**Selecting from crystals that contain magnesium by mean nearest-neighbour distance**

The aim was to find, among 13 crystals that contain magnesium, a crystal with a mean nearest-neighbour distance of 2.6316 Å within 0.0300 Å. Calculations used SevenNet-0 in SevenNet, one candidate after another. The known mean atomic mass of every candidate is listed below.

\begin{tabular}{lrr}
\hline
candidate & structure & mean atomic mass (u) \\
\hline
MgCoF4 & Cmmm & 26.54 \\
MgCo3O4 & Cm & 33.14 \\
Ba3Mg2HgB3O9F3 & R3 & 42.60 \\
LiMg2Co3O8 & R3m & 25.74 \\
MgSiGeSnN4 & P1 & 37.47 \\
CaYbMg4Bi4 & C2/m & 114.63 \\
Mg2ScNbO6 & Pmm2 & 28.25 \\
MgCoTe4 & P2\_1/c & 98.94 \\
MgCd4Se2S3 & Cm & 72.81 \\
KMg4AsO3 & P-6m2 & 28.80 \\
Mg4Se3S & P-43m & 45.77 \\
Mg2Zn3O5 & R3m & 32.47 \\
Mg2ZnCdO4 & P3m1 & 36.30 \\
\hline
\end{tabular}

For crystals that contain magnesium, earlier results show that the mean nearest-neighbour distance is mostly larger where the mean atomic mass is higher. The search made use of this.

1. The first candidate is MgSiGeSnN4. Its mean nearest-neighbour distance is 1.9073 Å.
2. The value is too low. The next candidate, MgCoTe4, has a higher mean atomic mass of 98.94 u and gives 2.6473 Å.

The result is within the tolerance, so the search ends with this crystal after two runs.